For Al4CoNi3 (P4/mmm), the biaxial strain in the (001) plane is changed until the density is 5.996 g/cm³, within 0.004 g/cm³. All runs are done with PET-OMat-S in UPET. Only the values -1.5, -0.75, 0, +0.75 and +1.5 % can be sampled in the calculations.

The first run, at 0 %, gives 5.959 g/cm³. The value is too low at this point. We moved to −1.5 %, since stretching a crystal usually lowers its density. The new value is 6.003 g/cm³. The runs at −1.5 % and 0 % lie on either side of the target. The next setting, −0.75 %, lies between them and gives 5.983 g/cm³. No setting meets the target. The settings −1.5 % and −0.75 % are neighbours, and the target of 5.996 g/cm³ lies between their results. Neither result is within the tolerance. The closest is −1.5 %, with 6.003 g/cm³. A straight line between the two results reaches the target at about −1.24 %.

The following table gives all runs above, in the sequence in which they were made.

```
strain (%)  density (g/cm³)
0                     5.959
−1.5                  6.003
−0.75                 5.983
```